Among 9 films that contain bromine, a crystal with an electron affinity of 4.93 eV, within 0.10 eV, is sought. Candidates are calculated one after the other with PBEsol in GPAW.

The following table lists the band gap of the candidates, taken from earlier calculations.

```
candidate,crystal structure,film,band gap (eV)
Rb2CuBr2Cl2(001),Cmce,3.6 Å,0.6
RbInBr4(010),P2_1/c,7.2 Å,2.5
NaBr(110),rock salt,4.2 Å,4.0
Si2Ge2Br(010),–,"13 Å, H-capped, Br at the surface",0.2
Na2BrCl(110),P4/mmm,8.7 Å,4.6
CsRbSiI5Br(010),Imm2,11.9 Å,0.3
KBrF6(11-20),R-3,7.6 Å,3.9
Zn6As3BrCl2(10-10),P31m,12.3 Å,0.6
YTlBr4(010),Cmmm,5.2 Å,3.2
```

In choosing candidates, use is made of earlier results for films that contain bromine, in which a smaller electron affinity was mostly found where the band gap was larger.

1. A first calculation was made for NaBr(110), giving 2.24 eV.
2. The value is too low. The search moves to a smaller band gap. For Si2Ge2Br(010), with 0.2 eV, the result is 4.96 eV.

Since this crystal meets the target, it is taken as the result of the search, which required two runs.